Here the volume per atom of CuPtTe2 (P4/mmm) should come out at 15.2 Å³, within 0.3 Å³. The unknown is the share of Te replaced by S. We search for it with r2SCAN runs in VASP 6.6.1. Calculations can be run at 0, 25, 50, 75 and 100 %, and at no other setting.

The first run is at 50 %. It gives 18.3 Å³.

The value is above the target. To find out which way to move, we add a run at 0 %. This gives 21.0 Å³.

That step went the wrong way. We turn back and try 75 %, on the other side. It gives 16.7 Å³.

Right direction, too small a step. The next run is at 100 %, further on, and gives 15.2 Å³.

That lies within the tolerance. The search is complete after four runs.